The task is to pick out, from 14 crystals that contain iron, a crystal whose volume per atom is 12.7 Å³ within 0.2 Å³. Each candidate is calculated in turn with RPBE, using GPAW 26.7.0. For every candidate the mean atomic mass is already available, as shown in the following table.

| candidate | structure | mean atomic mass (u) |
|---|---|---|
| Fe3Pt | Cu3Au type | 90.65 |
| Ta3Fe | Fm-3m | 149.67 |
| FeCo | CsCl type | 57.39 |
| Fe3Si | Fm-3m | 48.91 |
| Fe3Ge | Fm-3m | 60.04 |
| Ga2Fe | P4/mmm | 65.10 |
| FeSn2 | P4/mmm | 97.75 |
| FeNi | CsCl type | 57.27 |
| FePt | CsCl type | 125.46 |
| LaFe2Si2 | I4/mmm | 61.35 |
| AlFe | CsCl type | 41.41 |
| FeSi2 | P4/mmm | 37.34 |
| AlFe3 | Fm-3m | 48.63 |
| GaFe3 | Fm-3m | 59.31 |

Earlier results for crystals that contain iron show that those with a higher mean atomic mass mostly have a larger volume per atom, so I used that to guide the choice. The first candidate was Ta3Fe, with a volume per atom of 16.5 Å³. Too high, so the search moved to a lower mean atomic mass. The next candidate, FeSn2 with 97.75 u, gave 21.3 Å³. Against the rule of thumb, FeSn2 took the result further from the target. So the mean atomic mass is only part of the picture, and the search continues. Since the result is above the target, I moved to a lower mean atomic mass and took FeSi2 (37.34 u), which gave 12.8 Å³. That matches the target of 12.7 Å³ within the tolerance, so this is the crystal I was looking for. It took three runs to find it.